The density of Sc2InN3 (P4/mmm) as a function of share of Sc replaced by Y

The aim is to find the share of Sc replaced by Y that brings the density of Sc2InN3 (P4/mmm) to 5.88 g/cm³, within 0.04 g/cm³. Each run is a PBEsol calculation in the unnamed code. For reference, the available settings are 0, 12.5, 62.5, 87.5 and 100 %, and no others.

The first run, at 100 %, gives 6.70 g/cm³. A value above the target at the outermost setting leaves settings on one side only. The next, 87.5 %, yields 6.61 g/cm³. Continuing in the same direction, the next run is at 62.5 %, with a result of 6.41 g/cm³. Since the change was in the right direction but too small, we continue to 0 %, which yields 5.86 g/cm³. This lies within the tolerance, so the search ends after four runs. By interpolation, the value would equal 5.88 g/cm³ at about 2.3 %.